Which pressure gives Ge2CO6 (C222) a minimum direct gap of 3.382 eV, within 0.020 eV, is the question here, and calculations with PBE in CP2K 2026.2 settle it. Only the settings 0, 2.5, 5 and 7.5 GPa enter the calculations, so the answer must come from among them.

A first run at 0 GPa returns 3.110 eV. With the first run at the edge of the range and its value too low, every remaining candidate lies on one side. The search turns to 5 GPa and obtains 3.379 eV. With this result inside the tolerance, the search concludes.